For In2AsP (R3m), which share of In replaced by Al gives a lattice parameter a of 7.08 Å, to within 0.03 Å? Calculations with PET-OMat-S+D3(BJ), run in UPET 0.3.1, will tell us. Calculations can only be run at the following settings: 0, 25, 50, 75 and 100 %.

Starting at 100 %, we obtain 6.81 Å.
At the extreme setting the value is too low. With no setting further out to try, the search has to continue on the opposite side, and 50 % is the next candidate. Its result is 7.07 Å.
This result is close enough to the target, so no further runs are needed.